Picking one of the films with (110) faces that contain oxygen by its ionisation energy

This section searches 10 films with (110) faces that contain oxygen for one with an ionisation energy of 6.1 eV. A deviation of 0.1 eV is allowed. Each candidate is calculated separately with r2SCAN in VASP 6.6.1.

For each candidate, the mean nearest-neighbour distance is already known from earlier work. The table shows these values.

\begin{tabular}{lrrr}
\hline
candidate & crystal structure & film & mean nearest-neighbour distance (Å) \\
\hline
SiO2(110) & I-42d & 8.8 Å & 1.58 \\
LaSO(110) & Cmce & 8.0 Å & 2.20 \\
ZrHfO4(110) & I4\_1/a & 3.6 Å & 1.98 \\
Zn2CdO3(110) & I4/mmm & 9.0 Å & 2.12 \\
Li2SiO3(110) & Cmc2\_1 & 14.0 Å & 1.70 \\
MgO(110) & rock salt & 6.0 Å & 1.99 \\
Al4CO4(110) & Cmc2\_1 & 9.6 Å & 1.76 \\
ZnO(110) & zinc blende & 8.0 Å & 1.92 \\
Ba2CaMoO6(110) & Fm-3m & 8.8 Å & 2.12 \\
PaYO4(110) & I4\_1/amd & 3.8 Å & 2.15 \\
\hline
\end{tabular}

Earlier results for films with (110) faces that contain oxygen show a trend. Those with a larger mean nearest-neighbour distance mostly have a lower ionisation energy. We use this to guide the choice.

First, MgO(110) is calculated. The result is 4.9 eV. This is too low. The next choice is Al4CO4(110), which has a smaller mean nearest-neighbour distance of 1.76 Å. Its result is 4.1 eV. For Al4CO4(110), the value went further from the target. This does not fit the rule of thumb. The mean nearest-neighbour distance alone does not decide the result. I continued the search. Since the value is too low, the search moves to a smaller mean nearest-neighbour distance. The next candidate is SiO2(110), with 1.58 Å. It gives 8.4 eV. A straight line through the last two results puts the target at a mean nearest-neighbour distance of about 1.68 Å. Of the remaining candidates, Li2SiO3(110) comes nearest, with 1.70 Å. It gives 6.0 eV. This crystal meets the target. No further candidates need to be checked.